For BeGeS3 (R3m), the biaxial strain in the (0001) plane giving a mean nearest-neighbour distance of 2.2095 Å (within 0.0020 Å) is determined by a series of PET-MAD-S 1.6+D3(BJ) runs in UPET. Calculations are available for -2.4, -1.6, -0.8 and 0 % only.

The first calculation, at 0 %, results in 2.2373 Å.

So far the value is too high. -0.8 % is tried next, since stretching a crystal usually moves its atoms apart. It gives 2.2256 Å.

From the last two runs, a straight line suggests about -1.90 %. The closest setting available is -1.6 %, which yields 2.2140 Å.

The direction was correct, though the target was not yet reached. At -2.4 %, further along, 2.2026 Å is obtained.

No setting meets the target. The neighbouring settings -2.4 % and -1.6 % give results on either side of 2.2095 Å, but neither lies within the tolerance. The closer of the two is -1.6 %, with 2.2140 Å. Linear interpolation between them reaches the target at about -1.92 %.

The runs are summarised in the following table, in the order in which they were carried out.

| strain (%) | mean nearest-neighbour distance (Å) |
|---|---|
| 0 | 2.2373 |
| -0.8 | 2.2256 |
| -1.6 | 2.2140 |
| -2.4 | 2.2026 |